Identification of a crystal of prescribed minimum direct gap among crystals that contain gallium

Among 11 crystals that contain gallium, the one with a minimum direct gap of 2.112 eV, within 0.100 eV, was sought. The minimum direct gap was calculated for one candidate at a time with rSCAN in VASP 6.6.1. Relaxation of the crystal structures had been carried out with PBEsol before these calculations.

The following table gives the known mean atomic mass of every candidate.

```
candidate,structure,mean atomic mass (u)
AlGa2As3,P3m1,65
Ga2InAs2P,Imm2,73
Al3Ga3InN7,Cm,36
YSc2Ga2N5,R3m,39
Al3Ga4N7,R3m,33
AlGa2P3,P3m1,43
Ga5InN6,Cm,46
GaIn3O6,R32,51
La2ScGaO6,Fm-3m,49
ScAlGaInO6,R3,35
Al2Ga5InSb8,Cm,93
```

Earlier results for crystals that contain gallium show that those with a higher mean atomic mass mostly have a smaller minimum direct gap. This relation was used to guide the choice of candidates.

For ScAlGaInO6, the first candidate, the calculation gave 3.765 eV. As the value exceeded the target, AlGa2As3, whose mean atomic mass is higher at 65 u, was calculated next and gave 1.222 eV. Drawing a straight line through the last two results gives a mean atomic mass of about 55 u. Calculation of GaIn3O6, the nearest remaining candidate at 51 u, yielded 2.100 eV. The result matches the target of 2.112 eV, and the search among the crystals was ended.